Zr2Hf3C2N3 (R3m): finding the biaxial strain in the (0001) plane for a given mean nearest-neighbour distance

For Zr2Hf3C2N3 (R3m), which biaxial strain in the (0001) plane gives a mean nearest-neighbour distance of 2.3051 Å, within 0.0020 Å? Each run is a PW91 calculation in SIESTA 5.4.2. Runs can be made only at -1.6, -0.8, 0, +0.8 and +1.6 %. Settings in between cannot be run.

First run: 0 %, giving 2.2872 Å. Because stretching a crystal usually moves its atoms apart and the current value is too low, the next setting to try is +0.8 %. This yields 2.2957 Å. Draw a straight line through the last two results. It meets the target at roughly +1.68 %. Next run: +1.6 %, giving 2.3046 Å. The target was 2.3051 Å. This result is within the tolerance, so the search ends.